# Screening crystals that contain aluminium for a chosen band gap

Which of 13 crystals that contain aluminium has a band gap of 1.68 eV, within 0.10 eV? The search answers this by calculating one candidate at a time with r2SCAN in GPAW.

The following table gives the formation energy of each candidate. The values come from earlier calculations.

```
candidate    structure  formation energy (eV/atom)
LiAlSe2            R3m                     -1.1274
Y3Sc2Al3N8          Cm                     -1.6494
Zr4Hf8Al3Ga       Fmm2                     -0.1603
AlCu2Ag            R3m                     -0.0659
AlBN2               Cm                     -1.1193
Al8Cu3Ru          C222                     -0.2274
SrHfAl2O6       P4/mmm                     -3.1696
Nb3AlCN3          Pmm2                     -0.9482
Al5Ni             P2/m                     -0.1491
Al3GaIn2Sb6         Cm                     -0.2524
Al4As3P          P-4m2                     -0.6608
Al2GaSb2As        P3m1                     -0.3488
AlMo4C3       P6_3/mmc                     -0.0517
```

Within crystals that contain aluminium, the band gap is mostly smaller where the formation energy is higher. This rule from earlier results directs the search.

1. The first candidate is AlCu2Ag. Its band gap comes out as 0.00 eV.
2. This result is too low. A crystal with a lower formation energy is therefore next. This is LiAlSe2, with a formation energy of -1.1274 eV/atom. It gives 1.29 eV.
3. The last two results define a straight line. It reaches the target at a formation energy of about -1.4483 eV/atom. Y3Sc2Al3N8 is nearest among those left, at -1.6494 eV/atom, and it gives 1.68 eV.

The result matches the target of 1.68 eV within the tolerance. The search ends with this crystal.